At which biaxial strain in the (10-10) plane does the longitudinal speed of sound of AlN (wurtzite) come to 10.58 km/s, to within 0.01 km/s? This question is addressed through PBEsol calculations carried out in Quantum ESPRESSO. Calculations can be carried out only at the following settings: -0.5, 0, +0.5 and +1 %.

The initial run was made at 0 % and produced 10.54 km/s. This value is too low, and a single run does not show in which direction to proceed. A second run was therefore made at +0.5 %, giving 10.50 km/s. A straight line through the last two runs reaches the target at about −0.50 %. The nearest available setting is −0.5 %, which gave 10.58 km/s. The search is therefore complete, having required three runs in total.